Search over the share of N replaced by P for a desired density of Y3InN4 (Pm-3m)

This search looks for the share of N replaced by P that brings the density of Y3InN4 (Pm-3m) to 5.015 g/cm³, with a tolerance of 0.090 g/cm³, using PBEsol calculations run in GPAW. The calculations are restricted to the following settings: 0, 25, 50, 75 and 100 %.

A first calculation at 100 % gives a value of 4.790 g/cm³. With the first run at the extreme setting and its value too low, there is no room to move outward. The search proceeds with 50 % and obtains 5.386 g/cm³. Drawing a straight line through the two most recent points gives roughly 81 % for the target. The closest setting we can use is 75 %, and it yields 5.043 g/cm³. Since this matches the target of 5.015 g/cm³ within the tolerance, no further runs are needed.

All runs discussed so far are summarized in the following table, listed in the sequence in which they were carried out.

```json
[
  {"share replaced (%)": 100, "density (g/cm³)": 4.790},
  {"share replaced (%)": 50, "density (g/cm³)": 5.386},
  {"share replaced (%)": 75, "density (g/cm³)": 5.043}
]
```